### Selecting among crystals that contain cadmium by volume per atom

The aim is to find, among 13 crystals that contain cadmium, a crystal whose volume per atom comes to 9.80 Å³ within 0.80 Å³. The volume per atom of one candidate at a time is calculated with LDA in VASP. For every candidate, the mean atomic mass is known in advance and is listed in the following table.

```
candidate       structure  mean atomic mass (u)
Cd3SiTe              Pmmm                  98.6
CdHg2Se3             C222                 125.1
CdHgSb       half-Heusler                 144.9
Mg2CdO3             P-3m1                  34.8
Cd5Te4S               R3m                 110.5
Cd2SeS               P3m1                  84.0
ZnCd3Te2Se2          Cmm2                 102.0
ZnCd3Pt3Sn           Pmm2                 138.3
CdSiN2               R-3m                  42.1
In2Cd3SiO8             Cm                  51.6
ZnCdTe2               R3m                 108.2
ZnCdHgTe3            Imm2                 126.9
MgAl3GaCdO8           R3m                  29.7
```

For crystals that contain cadmium, earlier results show that the mean atomic mass and the volume per atom mostly rise together, with a higher mean atomic mass usually meaning a larger volume per atom. This pattern guided which candidates were tried. The search begins with ZnCdHgTe3, and the calculation gives 31.18 Å³. The result is too high. A crystal with a lower mean atomic mass is chosen next, namely MgAl3GaCdO8, with 29.7 u, and the calculation gives 10.03 Å³. This crystal is therefore the one the search was looking for, found after two runs.